Searching among crystals that contain oxygen for a chosen minimum direct gap

Among 12 crystals that contain oxygen, is there one whose minimum direct gap comes to 4.5 eV, within 0.1 eV? The minimum direct gap of each candidate is worked out in turn, using LDA in SIESTA.

Here are the candidates alongside their formation energy, as found in earlier calculations.

| candidate | structure | formation energy (eV/atom) |
|---|---|---|
| Ca4SbPO | I4mm | -1.905 |
| Mg5ZnO6 | P-6m2 | -2.913 |
| LiTaO3 | R-3 | -3.091 |
| MgAl2O4 | R3m | -3.375 |
| BaZr2PbO6 | Amm2 | -3.346 |
| LiInO2 | P4/nmm | -1.917 |
| ZrGeO4 | P-4m2 | -2.693 |
| HgSO4 | F-43m | -1.043 |
| MgSiO3 | Pbcn | -3.171 |
| Mg4HfSiO8 | F-43m | -3.345 |
| MgSiO3 | C2/c | -3.169 |
| ZrO2 | I4_1/amd | -3.847 |

Earlier results for crystals that contain oxygen show that those with a higher formation energy mostly have a smaller minimum direct gap, which helps to guide the choice.

For MgSiO3 (Pbcn), the first crystal calculated, the minimum direct gap is 4.8 eV.

To bring the value down, the next choice has a higher formation energy: LiTaO3, at -3.091 eV/atom, giving 4.4 eV.

This is the crystal being sought, so the search ends here.